The task is to find, among 11 crystals of two elements, one with an effective electron mass of 0.74 mₑ within 0.02 mₑ. Candidates are calculated one after another using PBEsol in Quantum ESPRESSO 7.5. Earlier calculations give the minimum direct gap of each candidate, as listed in the table below.

| candidate | structure | minimum direct gap (eV) |
|---|---|---|
| KI | rock salt | 3.890 |
| HfO2 | P4_2/mnm | 3.924 |
| NaO | Immm | 2.144 |
| TaN | I4_1md | 0.854 |
| PbS | P6_3/mmc | 1.284 |
| SiGe | R-3m | 0.457 |
| SiC5 | P3m1 | 3.063 |
| In2O3 | P-3m1 | 0.724 |
| TiO2 | P6_3/mmc | 3.371 |
| BeH2 | P3_121 | 5.650 |
| HfO2 | P4_2/nmc | 4.735 |

Previous work on crystals of two elements shows that a larger minimum direct gap mostly comes with a larger effective electron mass, which gives us a sensible order in which to try the candidates.

We start with HfO2 (P4_2/nmc). Its effective electron mass is calculated to be 0.85 mₑ.

To bring the value down, we pick a crystal with a smaller minimum direct gap: HfO2 (P4_2/mnm), at 3.924 eV. This gives 0.74 mₑ.

That matches the target of 0.74 mₑ within the tolerance, and the search is complete after two runs.